This search concerns H3SeC4 (P2_1/c): which pressure gives a minimum direct gap of 2.377 eV, within 0.008 eV? Each run is an LDA calculation in GPAW 26.7.0. The crystal structures had been relaxed with HSE06+D3 before these calculations. We can only run the calculations at 0, 1, 2, 3 and 4 GPa.

First setting: 0 GPa. Result: 2.539 eV.

The value from the first run, made at the extreme setting, is too high. With only one direction left, we take 2 GPa next. The result is 2.486 eV.

Right direction, but still short. Going on to 3 GPa gives 2.437 eV.

A linear estimate based on the last two runs gives 4.2 GPa. Next is 4 GPa, the closest available setting, with a result of 2.380 eV.

The value lies within the tolerance of the target, so no further runs are needed.